## Finding a crystal with a given minimum direct gap among crystals that contain germanium

Among 11 crystals that contain germanium, we looked for a minimum direct gap of 4.8 eV, within 0.2 eV. The minimum direct gap was computed with vdW-DF-cx in VASP for one candidate at a time. The structures used here had been relaxed with PBEsol.

The table lists the mean atomic mass of each candidate, which was already known.

```
candidate   structure  mean atomic mass (u)
Hf3GeO8            C2                  61.3
CsGeI2F            Pm                  95.7
HfGeO4         P4/nbm                  52.5
Si2GeO6          C222                  25.0
GeSnO4           Pnc2                  42.6
GeSn3O8         P-4m2                  46.4
Si3GeO8            C2                  23.7
SiGeO4         P2_1/c                  27.5
CsGeI2Br         Pmm2                 107.8
ZrGeO4         P4/nbm                  38.0
SiGe3Sn2N8         Cm                  42.5
```

Earlier results for crystals that contain germanium show that those with a higher mean atomic mass mostly have a smaller minimum direct gap. We used this to guide the choice.

1. We began with ZrGeO4, which gives 3.7 eV.
2. To raise the result, we chose Si3GeO8, whose mean atomic mass is lower (23.7 u). This gives 4.9 eV.

The result is within the tolerance, so the search ends with this crystal after two runs.